### Finding the biaxial strain in the (001) plane that gives Pb4TeSe2S (C2/m) the wanted volume per atom

Our question is this: which biaxial strain in the (001) plane brings the volume per atom of Pb4TeSe2S (C2/m) to 29.117 Å³, to within 0.050 Å³? To find out, we run calculations with PET-OMAD-S in UPET. The available settings are -1.5, -0.75, 0, +0.75 and +1.5 %, and runs can only be done at these values.

The first run, at -1.5 %, gives 28.448 Å³. So far the value is too low. Here some physics helps: stretching a crystal usually gives it more volume. Following that, we try 0 % and get 28.913 Å³. A straight line through the last two runs reaches the target at about +0.66 %. The nearest setting available is +0.75 %, and it gives 29.149 Å³. This result is within the tolerance, and we are done after three runs.

Below you will find all of the runs above, listed in the order in which they were done.

```
strain (%)  volume per atom (Å³)
-1.5                      28.448
0                         28.913
0.75                      29.149
```